Tuning the mean nearest-neighbour distance of BN (P-6m2) by share of B replaced by Ga

Question: at which share of B replaced by Ga does the mean nearest-neighbour distance of BN (P-6m2) reach 1.554 Å, within 0.020 Å? Answered by calculations with rev-vdW-DF2 in VASP. Only the settings 0, 16.7, 50, 83.3 and 100 % are available for calculation.

The first run is at 16.7 % and gives 1.492 Å. Below the target, with no direction known from a single run. Run 2, at 83.3 %: 1.722 Å. The linear estimate is about 35 %, and the nearest setting available is 50 %. It gives 1.563 Å. That meets the target of 1.554 Å within the tolerance, so no further run is needed.